# Setting the lattice parameter a of In2Ag (I4/mcm) by adjustment of pressure

For In2Ag (I4/mcm), the pressure is varied until the calculated lattice parameter a equals 6.802 Å within 0.007 Å. All runs use PET-OMAD-S in UPET. Only the following settings can be evaluated: 0, 1, 2 and 4 GPa.

An initial run is made at 0 GPa and gives 6.836 Å. At this stage the result is too high. It is known that pressure usually shortens the lattice parameters. The search therefore moves to 1 GPa, where the value is 6.798 Å. This is within the tolerance of the target, and the search ends.